Exercise: which of 9 crystals of the CdI2 type has a Fermi velocity of 6.2 ×10⁵ m/s, within 0.4 ×10⁵ m/s? The Fermi velocity is calculated with PBEsol in Elk, one candidate at a time. The crystal structures were relaxed beforehand with PBE. The mean atomic mass is known in advance for each crystal. Here are the values.

```
candidate	mean atomic mass (u)
Al2Sn	57.6
BaSi2	64.5
Al2In	56.3
IrTe2	149.1
PtTe2	150.1
Nb2C	65.9
Al2Ga	41.2
RhTe2	119.4
TiTe2	101.0
```

Earlier results for crystals of the CdI2 type show that those with a higher mean atomic mass mostly have a lower Fermi velocity. We use this to choose the next candidate.

1. First we calculate Al2Ga. This gives 14.4 ×10⁵ m/s.
2. The value is above the target. The next candidate should have a higher mean atomic mass. We take RhTe2, whose mean atomic mass is 119.4 u. The result is 6.0 ×10⁵ m/s.

The search ends here, since this crystal is the one we looked for.